Here, 12 films with (11-20) faces that contain tellurium are candidates for an ionisation energy of 5.495 eV, with a tolerance of 0.060 eV. Their ionisation energies are calculated singly with LAK, run in VASP, until one fits. Relaxation of the crystal structures preceded these calculations and was carried out with PBEsol.

Previous calculations have established the band gap of all the candidates, which are summarised in the table below.

| candidate | crystal structure | film | band gap (eV) |
|---|---|---|---|
| Pb2TeSe(11-20) | R-3m | 8.9 Å | 1.286 |
| CdHgTeS(11-20) | – | 9 Å, S at the surface | 0.904 |
| Mg2TeSe(11-20) | – | 9 Å, Se at the surface | 3.496 |
| LiInTe2(11-20) | P3m1 | 9.0 Å | 1.657 |
| CaMgTe2(11-20) | P3m1 | 11.8 Å | 3.005 |
| ZnCdTeSe(11-20) | P3m1 | 8.5 Å | 2.147 |
| Pb5TeSe2S2(11-20) | R-3m | 8.6 Å | 1.459 |
| HgCdTe2(11-20) | R3m | 6.9 Å | 1.306 |
| Cd5Te2SeS2(11-20) | R3m | 4.3 Å | 2.408 |
| CdHgTeSe(11-20) | – | 9 Å, Se at the surface | 1.062 |
| Mg2TeS(11-20) | – | 9 Å, S at the surface | 3.549 |
| MgTe(11-20) | – | 9 Å, Te at the surface | 3.459 |

For films with (11-20) faces that contain tellurium, earlier work suggests a general tendency: where the band gap is larger, the ionisation energy is mostly higher as well. The search makes use of this.

The first calculation, for Mg2TeSe(11-20), yields 6.433 eV. With the value above the target, LiInTe2(11-20) is chosen for its smaller band gap of 1.657 eV. Its result is 5.782 eV. Since the value is too high, the next candidate should have a smaller band gap. CdHgTeSe(11-20), with 1.062 eV, gives 5.534 eV. With this value close to 5.495 eV, the search has found its crystal after three runs.